## Setting the share of Ga replaced by In to reach a chosen density in AlGa4Sb5 (Cm)

We want to find the share of Ga replaced by In at which the density of AlGa4Sb5 (Cm) reaches 5.24 g/cm³, within 0.01 g/cm³. We answer this with calculations using r2SCAN in VASP. The runs are limited to 0, 37.5, 62.5, 75 and 100 %.

At 62.5 %, the first run gives 5.32 g/cm³. The value is too high. With only one run, we do not know which direction helps. We try 37.5 % next and get 5.30 g/cm³.

The last step went the right way, but not far enough. So we go further, to 0 %. This gives 5.24 g/cm³. That is close enough to the target of 5.24 g/cm³. The search stops here.